We sought the number of layers at which the minimum direct gap of WSe2 (P6_3/mmc) reaches 1.57 eV to within 0.01 eV, using rev-vdW-DF2 calculations in Quantum ESPRESSO 7.5. Runs are available at 1, 2, 3 and 5 layers and at no other settings.

The first calculation, at 1 layer, gave 1.62 eV. An extreme setting was used for the first run, and its value exceeded the target. The remaining candidates therefore all lay to one side of it. Moving to 2 layers gave 1.57 eV. The result is within the tolerance, and no further runs were needed. In total the search took two runs.